The aim was a maximum zone-centre phonon frequency without LO shift of 741.3 cm⁻¹ for Al5InN6 (P31m), within 4.0 cm⁻¹, by adjusting the biaxial strain in the (0001) plane. All runs were PBE calculations in the unnamed code. The calculations can only be run at -3, -1.5, 0, +1.5 and +3 %.

I started at -1.5 %, which gave 763.7 cm⁻¹.

Too high, then, though from one point there's no telling which way to go. I therefore did a second run at 0 %, which came out at 741.1 cm⁻¹.

That falls within the tolerance, so no further runs were needed.

Exactly 741.3 cm⁻¹ would, by interpolation between the runs, correspond to about -0.01 %.